The aim is to find, among 10 crystals that contain lithium, one with a minimum direct gap of 2.00 eV, to within 0.10 eV. The minimum direct gap is calculated with LDA in VASP 6.6.1, one candidate at a time. Structures come from an earlier relaxation with PBEsol. Known values of mean atomic mass for all candidates are as follows.

| candidate | mean atomic mass (u) |
|---|---|
| Li2TaNbO6 (Amm2) | 38.4 |
| NaLiGa2Se4 (C222_1) | 60.7 |
| LiNbO3 (R-3c) | 29.6 |
| Li2PbO2 (P2_12_12_1) | 50.6 |
| LiBiO3 (R-3c) | 52.8 |
| LiAg3S2 (Ibam) | 65.8 |
| Li3ICl2 (I4/mmm) | 36.4 |
| LiScS2 (R-3m) | 29.0 |
| LiGaO2 (I4_1/amd) | 27.2 |
| Li2SnO3 (Cmc2_1) | 30.1 |

Among crystals that contain lithium, a higher mean atomic mass has mostly gone with a smaller minimum direct gap in earlier results. The choice follows this.

1. The first candidate is NaLiGa2Se4, with a minimum direct gap of 1.78 eV.
2. Too low, so the search moves to a lower mean atomic mass and takes LiBiO3, with 52.8 u. The result is 0.77 eV.
3. The result for LiBiO3 moved away from the target, against the rule of thumb, so the mean atomic mass is not all that counts. The search continues. As the value is below the target, Li2TaNbO6 is chosen next for its lower mean atomic mass of 38.4 u. It yields 3.39 eV.
4. By a linear estimate, the target corresponds to a mean atomic mass of about 46.0 u. Of the remaining candidates, Li2PbO2 is closest at 50.6 u. Its result is 1.95 eV.

That matches the target of 2.00 eV within the tolerance, so this is the crystal looked for, found after four runs.